Goal: find the pressure at which the minimum optical phonon frequency of HfSiC2 (P6_3mc) reaches 38.17 cm⁻¹, within 0.60 cm⁻¹. Calculations with PBEsol in VASP answer this. We can run at 0, 2.5, 5, 7.5 and 10 GPa, nothing in between.

A first calculation at 0 GPa yields 45.76 cm⁻¹.

First run at an end of the range: too high. Remaining settings all lie on one side, and 2.5 GPa is next, with 43.39 cm⁻¹.

Following a straight line through the last two runs, about 8.0 GPa should hit the target. At 7.5 GPa, the nearest setting available, the result is 36.72 cm⁻¹.

Target bracketed by 2.5 GPa and 7.5 GPa. Next run at 5 GPa, between them: 39.87 cm⁻¹.

No setting meets the target of 38.17 cm⁻¹. The results of 5 GPa and 7.5 GPa, neighbouring settings, lie on either side of it, but neither is within the tolerance. Closest is 7.5 GPa, with 36.72 cm⁻¹. A straight line between the two results reaches 38.17 cm⁻¹ at about 6.3 GPa.